For Sc3InN4 (Cmmm), the share of Sc replaced by Al is to be found at which the lattice parameter b comes to 9.011 Å, with a tolerance of 0.030 Å. The runs are done with optB88-vdW in SIESTA. Runs can be performed at the following settings only: 0, 33.3, 66.7 and 100 %.

A first run at 100 % gives 8.575 Å.

Too low a value was returned by the first run, made at an extreme setting. This left settings on a single side, of which 66.7 % was taken next. It gave 8.809 Å.

The last two runs are joined by a straight line, which meets the target at about 38 %. The nearest setting, 33.3 %, gives 9.000 Å.

Since the tolerance is satisfied, the search stops at this point, after three runs.